Which of 12 crystals of space group I-4m2 has an electronic permittivity of 6.39, within 0.20? To answer this, the candidates are calculated one at a time with PBEsol in VASP 6.6.1.

Earlier calculations give the band gap for every candidate. They are listed below.

```
candidate    band gap (eV)
Ga2InB2N5              1.6
ScNbO4                 2.1
AlGa2P3                1.5
KLiMgTe2               2.1
HfSi2GeO8              1.6
Al5As2P3               1.3
Al5As4P                1.3
AlGa4P5                1.4
YTaSiGeO8              3.5
Mg2Zn2CdSe5            1.4
HfSiO4                 4.1
ZrSnO4                 3.2
```

For crystals of space group I-4m2, a larger band gap mostly goes with a lower electronic permittivity. The search uses this as a guide.

1. The search begins with AlGa2P3, which gives 9.82.
2. This is too high. So the next candidate should have a larger band gap. It is ZrSnO4, with a band gap of 3.2 eV. It gives 4.29.
3. This lies below the target. A crystal with a smaller band gap is tried next: ScNbO4, at 2.1 eV. The result is 5.29.
4. The result is too low. The next candidate is Ga2InB2N5, with a smaller band gap of 1.6 eV. It gives 6.35.

So this crystal meets the target of 6.39. The search stops.